Finding the pressure that gives WSnO5 (I4mm) a desired lattice parameter a

Suppose we need the lattice parameter a of WSnO5 (I4mm) to be 5.315 Å, within 0.002 Å. Calculations with PBE in VASP 6.6.1 tell us which pressure achieves this. Calculations are available only at the following settings: 0, 3, 6 and 9 GPa.

At 0 GPa, the first run gives 5.342 Å. With the result too high, we can rely on a simple physical fact: pressure usually shortens the lattice parameters. The setting that this suggests next is 3 GPa, and it gives 5.325 Å.

Drawing a straight line through the two most recent results, the target lies at roughly 4.8 GPa. At the nearest setting, 6 GPa, the result is 5.314 Å. This is close enough to 5.315 Å to end the search, which took three runs in total.